The task is to find, among 11 films with (111) faces, one with a net spin moment per atom of 1.04 μB ± 0.07 μB. Candidates are calculated one after another with LDA in SIESTA. All calculations start from structures that were relaxed earlier with PBE. The density of states near the Fermi level of each candidate is known from earlier calculations and is listed in the table below.

| candidate | crystal structure | film | DOS within 0.2 eV of the Fermi level (states/eV per atom) |
|---|---|---|---|
| NiPt3(111) | Cu3Au type | 9.0 Å | 1.82 |
| GaFe3(111) | – | 8 Å, Fe at the surface | 0.97 |
| Ni3Pt(111) | Cu3Au type | 6.3 Å | 2.00 |
| Fe(111) | bcc | 4.9 Å | 1.19 |
| Ta9Fe2(111) | – | 10 Å, Fe at the surface | 1.44 |
| FeNi3(111) | Cu3Au type | 4.1 Å | 1.27 |
| Ga2Fe3Pt3(111) | – | 8 Å, Pt at the surface | 0.78 |
| Ni(111) | fcc | 8.1 Å | 1.90 |
| Ga2Fe3Ni3(111) | – | 8 Å, Ni at the surface | 0.86 |
| Mn3Ga2Fe3(111) | – | 8 Å, Mn at the surface | 1.28 |
| VAg3(111) | Cu3Au type | 9.5 Å | 1.00 |

The choice of candidates is guided by a trend seen in earlier results for films with (111) faces: where the density of states near the Fermi level is higher, the net spin moment per atom is mostly smaller.

1. Starting with NiPt3(111), the calculated net spin moment per atom is 0.29 μB.
2. The result lies below the target, which points to a lower density of states near the Fermi level. The next candidate is Ta9Fe2(111), with 1.44 states/eV per atom, and it gives 0.19 μB.
3. This runs against the rule of thumb: the result for Ta9Fe2(111) lies further from the target. The density of states near the Fermi level is therefore not the only thing that matters, and the search proceeds. Because the last result falls short of the target, VAg3(111) is taken next for its lower density of states near the Fermi level of 1.00 states/eV per atom. Its result is 0.86 μB.
4. Assuming a linear relation through the last two results, the target corresponds to a density of states near the Fermi level of about 0.88 states/eV per atom. The remaining candidate closest to this is Ga2Fe3Ni3(111), with a density of states near the Fermi level of 0.86 states/eV per atom, and it yields 1.05 μB.

This crystal is the one that was looked for, so the search ends here.